**Finding the thickness of a film with (110) faces that gives AlAs (zinc blende) a target surface energy**

The surface energy of AlAs (zinc blende) depends on the thickness of a film with (110) faces. Which thickness of a film with (110) faces gives 0.713 J/m², within 0.001 J/m²? PBE calculations in GPAW 26.7.0 are used to find out. Runs are available only at 4.1, 8.1, 12.2 and 16.2 Å.

Starting at 12.2 Å gives 0.711 J/m². The value is below the target. With one run the direction is not known, so the second run is at 4.1 Å. Result: 0.570 J/m². Wrong direction. So the next run is at 16.2 Å, on the other side. Result: 0.713 J/m². This is within the tolerance. The search ends.